Matching a specified ionisation energy among films with (11-20) faces that contain sulfur

Among 12 films with (11-20) faces that contain sulfur, a crystal with an ionisation energy of 5.5 eV (tolerance 0.1 eV) is sought. Each candidate is calculated separately with PBE in CP2K. The crystal structures were relaxed beforehand with PBEsol.

Values of band gap for all candidates are available from earlier calculations and are given in the table.

| candidate | crystal structure | film | band gap (eV) |
|---|---|---|---|
| ZnCd2Te2S(11-20) | P3m1 | 6.5 Å | 1.716 |
| MgPbSeS(11-20) | R3m | 6.0 Å | 0.854 |
| ZnHgSeS(11-20) | R3m | 8.1 Å | 1.252 |
| AgBiS2(11-20) | R-3m | 4.0 Å | 1.358 |
| Zn3CdHgS5(11-20) | R3m | 3.9 Å | 2.329 |
| LiAlS2(11-20) | P3m1 | 11.3 Å | 2.416 |
| Zn2SeS(11-20) | R3m | 5.8 Å | 2.196 |
| CrCdTeS(11-20) | P3m1 | 7.6 Å | 0.245 |
| AlInS3(11-20) | R3c | 6.3 Å | 1.229 |
| Al2CS(11-20) | P3m1 | 6.9 Å | 1.567 |
| Zn5Se2S3(11-20) | R3m | 5.8 Å | 2.545 |
| Cd5Se2S3(11-20) | R3m | 6.3 Å | 1.730 |

Among films with (11-20) faces that contain sulfur, a larger band gap has mostly gone with a higher ionisation energy in earlier results. The next candidate is chosen on this basis.

1. The first candidate is LiAlS2(11-20). Its ionisation energy is 6.2 eV.
2. Above target. Selecting a smaller band gap: Al2CS(11-20), band gap 1.567 eV, result 4.9 eV.
3. The two most recent results, on a straight line, reach the target at a band gap of approximately 1.959 eV. Calculated next: Cd5Se2S3(11-20) (1.730 eV), with 5.8 eV.
4. Joining the last two results by a straight line gives a band gap of about 1.676 eV for the target. The closest candidate left is ZnCd2Te2S(11-20), at 1.716 eV, which yields 5.3 eV.

Outcome: no match. Expected range of band gap, derived from the results so far and the search rule: 1.716 eV to 1.730 eV. Untried candidates within this range: none. Closest computed value: 5.3 eV, for ZnCd2Te2S(11-20). Runs performed: four runs.